### Which of the films with (010) faces has the wanted net spin moment per atom?

The goal is a net spin moment per atom of 2.622 μB, within 0.100 μB. There are 11 films with (010) faces to choose from, and each is calculated with r2SCAN in the unnamed plane-wave code only when needed. The crystal structures were relaxed beforehand with PBE, a different method from the one used for these values. Before starting, look at the density of states near the Fermi level of the candidates, which earlier calculations provide:

```
candidate	crystal structure	film	DOS within 0.2 eV of the Fermi level (states/eV per atom)
MnZnPd4(010)	P2_1/m	8.3 Å	0.3
Fe6CoCu(010)	–	8 Å, Cu at the surface	0.6
VNi2Pd2Si2Ge(010)	–	12 Å, V at the surface	0.5
Zr2VCoH6(010)	Amm2	3.6 Å	0.4
Fe5Co(010)	Cmmm	6.0 Å	0.8
Fe3Co2B5(010)	–	7 Å, Co at the surface	0.5
GdScSi2(010)	Amm2	12.5 Å	0.6
MnFe6Co(010)	–	8 Å, Mn at the surface	0.8
MnFe2Co(010)	Imm2	6.0 Å	0.8
Ni2AgAu(010)	C2/m	8.3 Å	0.7
FeB(010)	Pnma	7.4 Å	0.5
```

For films with (010) faces, the density of states near the Fermi level and the net spin moment per atom mostly rise together in earlier results, with a higher density of states near the Fermi level going with a larger net spin moment per atom. The choice below follows this.

1. The search begins with GdScSi2(010), whose net spin moment per atom is 2.004 μB.
2. That is too low, so the next candidate should have a higher density of states near the Fermi level: Ni2AgAu(010), with 0.7 states/eV per atom. It gives 0.319 μB.
3. For Ni2AgAu(010), the value moved the wrong way. The density of states near the Fermi level alone does not decide the outcome, so we keep going. Since the result is too low, we pick a crystal with a higher density of states near the Fermi level, namely Fe5Co(010) (0.8 states/eV per atom), and get 2.650 μB.

This crystal matches the target of 2.622 μB within the tolerance, so it is the one we were looking for.